At which biaxial strain in the (001) plane does the in-plane stress of Ba2CaTi3O9 (Amm2) reach −2.8 GPa, within 0.5 GPa? Calculations with MACE-MPA-0+D3(BJ) in MACE answer this question. Calculations can only be run at -1.5, -0.75, +0.75 and +1.5 %.

The search begins at −1.5 %, which gives −5.6 GPa. Because more stretching needs more tensile stress, a value that is too low calls for a move toward −0.75 %. The run there gives −2.7 GPa. Since the result falls within the tolerance of the target, the search ends.